The search concerns YAlN2 (P3m1): which biaxial strain in the (0001) plane gives a mean nearest-neighbour distance of 1.9956 Å, within 0.0008 Å? It is carried out with PBEsol in SIESTA 5.4.2. Runs are restricted to the settings -2, -1, 0, +1 and +2 %.

The search begins at 0 %, which gives 1.9866 Å. So far the result is too low. It is known that stretching a crystal usually moves its atoms apart. The next setting was therefore +1 %, which gave 1.9908 Å. A straight line through the last two runs reaches the target at about +2.1 %. The nearest available setting, +2 %, gives 1.9953 Å. With this, the target of 1.9956 Å is matched within the tolerance. The search ends here.